Aim: among 13 crystals of space group C222 that contain aluminium, find one with a density of 4.96 g/cm³, within 0.20 g/cm³. Candidates are calculated one by one with PBEsol in VASP 6.6.1. Each candidate's mean atomic mass is known beforehand and listed below.

| candidate | mean atomic mass (u) |
|---|---|
| NbAl6Mo2 | 49.63 |
| Al2GaP3 | 36.10 |
| Al8CoNiIr2 | 59.83 |
| NbAl6W2 | 69.16 |
| Ti2TaAl6 | 48.73 |
| Al4GaInAs6 | 61.83 |
| Al8NiRhIr2 | 63.49 |
| Al6SbAs4P | 51.19 |
| Ti3Al4Co3Cu2 | 46.28 |
| AlSi2S6 | 30.61 |
| AlSi2O6 | 19.91 |
| Al8CuPtIr2 | 71.58 |
| Ti2NbAl6 | 38.95 |

The choice is guided by earlier results for crystals of space group C222 that contain aluminium: a higher mean atomic mass has mostly come with a higher density.

The search starts with Al8NiRhIr2, which gives 6.85 g/cm³.

This is too high. The next candidate should have a lower mean atomic mass. Ti2TaAl6, at 48.73 u, gives 4.91 g/cm³.

That matches the target of 4.96 g/cm³, so this is the crystal sought, found after two runs.